### In search of the right biaxial strain in the (0001) plane: the density of Co7NiSi8 (R3)

For Co7NiSi8 (R3), I searched for the biaxial strain in the (0001) plane that sets its density to 6.686 g/cm³, within 0.010 g/cm³, using PBEsol in VASP. Only the following settings could be computed: -1.5, -0.75, 0, +0.75 and +1.5 %.

I started at 0 % and got 6.811 g/cm³.

So far the value was too high. It is well established that stretching a crystal usually lowers its density, so the next setting to try was +1.5 %, and it gave 6.683 g/cm³. Since this is within the tolerance, there was no need for another run.